We want the biaxial strain in the (100) plane that brings the volume per atom of TiVO4 (Cmmm) to 10.03 Å³, with a tolerance of 0.02 Å³. To find it, we run calculations with PBEsol in VASP 6.6.1 at several settings. The available settings are limited to -0.8, 0, +0.8 and +1.6 %.

The first run, at +0.8 %, gives 10.17 Å³.

With the result too high, we use a piece of physics: stretching a crystal usually gives it more volume. That puts the next setting at 0 %, and the calculation gives 10.04 Å³.

That is within the tolerance of the target, so no further runs are needed.